Among 11 crystals that contain chromium, we look for one with a minimum direct gap of 2.28 eV, within 0.10 eV. The minimum direct gap is calculated with HSE06 using VASP, for one candidate after another. The crystal structures were relaxed beforehand with r2SCAN, a different method from the one used for these values. The table below gives the known mean atomic mass of each candidate.

```
candidate  structure  mean atomic mass (u)
LaCrSe3         R-3c                 85.56
CrSi2         P6_422                 36.06
LaCrO3          R-3c                 47.78
CrGeO3           R-3                 34.52
CrW3O12           Cm                 49.72
MgCr2O4     I4_1/amd                 27.47
LaCrS3          R-3c                 57.42
CrSi2         P6_222                 36.06
Cr2O3           R-3c                 30.40
Cr4Se3S3          R3                 54.11
CrBiO3           R3c                 61.79
```

In earlier results for crystals that contain chromium, the mean atomic mass and the minimum direct gap have mostly moved in opposite directions, so that a higher mean atomic mass usually means a smaller minimum direct gap. We follow this pattern when choosing the next candidate. Our first choice is MgCr2O4, and its minimum direct gap turns out to be 4.46 eV. This is too high, so a crystal with a higher mean atomic mass comes next: Cr4Se3S3, with 54.11 u. It gives 0.78 eV. A linear estimate from the two most recent results suggests a mean atomic mass of roughly 43.25 u. The closest candidate left is LaCrO3, at 47.78 u, which yields 4.48 eV. Joining the last two results with a straight line points to a mean atomic mass near 51.54 u. The closest remaining candidate is CrW3O12, at 49.72 u, which yields 2.30 eV. This crystal therefore meets the target, and the search stops after four runs.